Which of the crystals that contain titanium has the wanted minimum direct gap

We search among 12 crystals that contain titanium for one with a minimum direct gap of 3.57 eV within 0.06 eV, computing one candidate after the other with revPBE in Quantum ESPRESSO 7.5. Before these calculations, PBE relaxes the crystal structures.

The mean atomic mass is known beforehand for every candidate, as the table shows.

| candidate | structure | mean atomic mass (u) |
|---|---|---|
| TiSnPb2O6 | P4/mmm | 67.7 |
| Sr2HfTiO6 | Amm2 | 49.8 |
| Ba2TiSnO6 | Fm-3m | 53.7 |
| ZrTiPb2O6 | P4mm | 64.9 |
| Ti2Pt2SeS7 | Cm | 65.8 |
| Zr2TiSiO8 | I-4m2 | 32.2 |
| HfTiPb2O6 | P4/mmm | 73.7 |
| SrTiO3 | Imma | 36.7 |
| Na2TiWO6 | R3 | 37.4 |
| HfTiPb2O6 | P4mm | 73.7 |
| Ba2HfTiO6 | P4/mmm | 59.7 |
| TiSnPb2O6 | P4mm | 67.7 |

Earlier results on crystals that contain titanium guide the search. In that group, crystals whose mean atomic mass is higher mostly have a smaller minimum direct gap.

The search begins with HfTiPb2O6 (P4/mmm) and obtains 1.73 eV. We need a lower mean atomic mass and take SrTiO3, with 36.7 u. It returns 1.93 eV. Since the value is too low, we choose Zr2TiSiO8, with a lower mean atomic mass of 32.2 u, and obtain 3.56 eV. With this the target 3.57 eV is reached, and this crystal is our answer. The search uses three runs.